The biaxial strain in the (001) plane at which the band gap of ZrHfO4 (Pc) equals 5.54 eV, to within 0.01 eV, is found by calculations in the unnamed plane-wave code with HSE06. The structures used here are those relaxed with r2SCAN. The calculations are restricted to the settings -1, -0.5, 0, +0.5 and +1 %.

The first run, at 0 %, gives 5.58 eV. Too high. To find the direction, a second run follows at +1 %, with the result 5.49 eV. The linear estimate from the last two runs is about +0.44 %. The next run is at the nearest setting, +0.5 %, and gives 5.54 eV. The deviation from the target 5.54 eV is within the tolerance. The search ends here.